The target is a formation energy of -0.59 eV/atom, within 0.02 eV/atom, among 11 crystals that contain tellurium. We evaluate the candidates singly with PBEsol in the unnamed code.

The table lists the mean atomic mass of each candidate, which is already known.

| candidate | structure | mean atomic mass (u) |
|---|---|---|
| CdAu2SiTe4 | I-42m | 130.60 |
| Mg2CdHg2Te5 | C222_1 | 120.02 |
| Ca3SiTe | P-6m2 | 55.18 |
| Zn4TeSe3 | P3m1 | 78.25 |
| ZnBe2Cd3Te6 | P1 | 98.85 |
| Sn6Te2Se3S | P3m1 | 103.04 |
| MgZnTe2 | Pmc2_1 | 86.22 |
| CdPb3Te2Se2 | R3m | 143.39 |
| Na4AgAu3Te2Se2 | Fmm2 | 100.32 |
| Ge2BiSbTe4Se | Cm | 118.37 |
| MnPtTe2 | Pmma | 126.30 |

Earlier work on crystals that contain tellurium shows the formation energy mostly rising together with the mean atomic mass, so candidates with a higher mean atomic mass are expected to have a higher formation energy.

1. We begin with CdAu2SiTe4, which gives -0.07 eV/atom.
2. Since the value lies above the target, we choose a lower mean atomic mass and calculate Zn4TeSe3 (78.25 u), which gives -0.58 eV/atom.

With this result the search finds its crystal and stops after two runs.